My aim is a crystal among 9 crystals of four elements with an elastic constant C44 of 81.45 GPa, give or take 3.00 GPa. I run LDA calculations in the unnamed code for one candidate after another. The table below gives the formation energy of each candidate, as known from earlier calculations.

<table>
<tr><th>candidate</th><th>structure</th><th>formation energy (eV/atom)</th></tr>
<tr><td>AlGa4In3P8</td><td>R3m</td><td>-0.326</td></tr>
<tr><td>Sr2TiNbO6</td><td>P4/mmm</td><td>-3.397</td></tr>
<tr><td>Mg6TeSe3S2</td><td>P3m1</td><td>-1.245</td></tr>
<tr><td>Cs2GeI5Br</td><td>I4mm</td><td>-1.212</td></tr>
<tr><td>La2MnCoO6</td><td>Fm-3m</td><td>-2.787</td></tr>
<tr><td>Mg2ZnCdO4</td><td>P3m1</td><td>-2.145</td></tr>
<tr><td>Si3GeSnC3</td><td>P3m1</td><td>0.318</td></tr>
<tr><td>Rb2TaNbO6</td><td>P4/mmm</td><td>-2.880</td></tr>
<tr><td>TiRuPb2O6</td><td>P4/mmm</td><td>-1.949</td></tr>
</table>

Earlier results for crystals of four elements show that those with a higher formation energy mostly have a lower elastic constant C44, and I used this to guide my choice.

The first calculation, for AlGa4In3P8, gives 38.99 GPa. Since the result is too low, I moved to TiRuPb2O6, whose formation energy is lower at -1.949 eV/atom. The result is 81.73 GPa. This crystal is the one that matches the target of 81.45 GPa, so the search is complete.